# Finding the share of P replaced by N at which GaAlP2 (P-4m2) reaches a given volume per atom

We want to find the share of P replaced by N that brings the volume per atom of GaAlP2 (P-4m2) to 14.382 Å³, with a tolerance of 0.400 Å³, using PET-OMat-S calculations in UPET. We are restricted to the settings 0, 25, 62.5, 75 and 100 %, and no other runs can be performed.

Our first run is made at 75 %, and it gives 13.255 Å³.

That lies too low, but with only one result we cannot yet tell which way to move. A second run at 62.5 % gives 14.247 Å³.

The result lies within the tolerance, and the search for 14.382 Å³ is complete after two runs.